Finding the biaxial strain in the (001) plane at which Si3GeC2 (Imm2) reaches a given density

Runs with PET-OMat-S in UPET 0.3.1 were made to find the biaxial strain in the (001) plane at which Si3GeC2 (Imm2) had a density of 3.846 g/cm³, within 0.007 g/cm³. Runs were possible only at the following settings: -3, -2, -1 and 0 %.

Starting at 0 %, the calculated value was 3.751 g/cm³.

At this point the result was too low. It is known that stretching a crystal usually lowers its density. The search therefore moved to -2 %, which gave 3.847 g/cm³. The result lay close enough to the target of 3.846 g/cm³, so the search stopped here.